Finding the biaxial strain in the (001) plane that gives Sr2Ti3PbO9 (P4/mmm) a target mean nearest-neighbour distance

At what biaxial strain in the (001) plane does the mean nearest-neighbour distance of Sr2Ti3PbO9 (P4/mmm) come to 2.114 Å, within 0.001 Å? To find out, we ran r2SCAN calculations in VASP 6.6.1 at several settings. Because runs can only be done at -1, -0.5, 0, +0.5 and +1 %, the question has to be settled at one of these settings.

Starting from 0 %, the result is 2.119 Å.

Our current value is too high. Physics points the way here: stretching a crystal usually moves its atoms apart. Following that, we moved to -0.5 % and obtained 2.114 Å.

This lies within the tolerance of the target, so the search ends here, after two runs.